# Finding the pressure that gives Nb2MoO8 (Cmm2) a chosen density

MS-PBEl calculations in VASP are used to find the pressure at which the density of Nb2MoO8 (Cmm2) equals 4.473 g/cm³ to within 0.010 g/cm³. Runs are available at 0, 2.5, 5 and 7.5 GPa and at no other settings.

We begin at 7.5 GPa and obtain 4.540 g/cm³. The value obtained so far is too high. Since pressure raises the density, the next run uses 2.5 GPa, which gives 4.401 g/cm³. The linear estimate from the last two runs is about 5.1 GPa. The nearest setting we can use is 5 GPa, and it gives 4.474 g/cm³. That is within the tolerance, and the search stops here, after three runs in total.

The following table gathers the runs described above, kept in the order in which they were done.

```
pressure (GPa)  density (g/cm³)
7.5                       4.540
2.5                       4.401
5                         4.474
```